We seek the share of K replaced by Rb that brings the band gap of K2SeBr6 (I4/mmm) to 1.680 eV. The tolerance is 0.004 eV. Calculations use PBE in VASP. Calculations are available only at 0, 25, 50, 75 and 100 %.

A first run at 100 % yields 1.764 eV. The search began at an end of the available settings. That result exceeds the target. The next candidate is 50 %, on the only side left. It yields 1.717 eV. A straight line through the last two runs reaches the target at about 11 %. The nearest available setting is 0 %. It gives 1.667 eV. Runs at 0 % and 50 % bracket the target. We try 25 %, between them, and obtain 1.687 eV. No setting meets the tolerance. The target of 1.680 eV lies between the results for 0 % and 25 %, two neighbouring settings. The closer one is 25 %, with 1.687 eV. A straight line between the two results reaches the target near 16 %.